### Setting the mean nearest-neighbour distance of MgGeN2 (Pna2_1) by way of the thickness of a film with (100) faces

The target for MgGeN2 (Pna2_1) is a mean nearest-neighbour distance of 1.85 Å, within 0.01 Å. The setting to find is the thickness of a film with (100) faces, and PBEsol calculations in VASP 6.6.1 are used for it. Only a fixed set of settings can be run here: 5.5, 8.2, 11 and 13.7 Å.

The first run, at 5.5 Å, gives 1.83 Å. We started at the end of the range, and the result came out too low. That leaves settings on one side only. Next is 11 Å, which gives 1.87 Å.

With 5.5 Å and 11 Å on opposite sides of the target, the next run is at 8.2 Å, which gives 1.85 Å. That matches 1.85 Å within the tolerance, so no more runs are needed.